# Which pressure gives Ta3NbO10 (Amm2) the wanted mean nearest-neighbour distance

For Ta3NbO10 (Amm2), the pressure is varied until the mean nearest-neighbour distance reaches 1.853 Å, within 0.001 Å. Each value comes from PBEsol in the unnamed code. Only the settings 0, 1.5, 3 and 4.5 GPa are available for runs.

At 0 GPa, the calculation gives 1.866 Å.

The value so far is too high. Since pressure usually brings the atoms closer together, the next setting is 1.5 GPa, which gives 1.861 Å.

A straight line through the last two runs reaches the target at about 3.9 GPa. The nearest available setting is 4.5 GPa, which gives 1.853 Å.

With 1.853 Å at 4.5 GPa, the target of 1.853 Å is reached after three runs.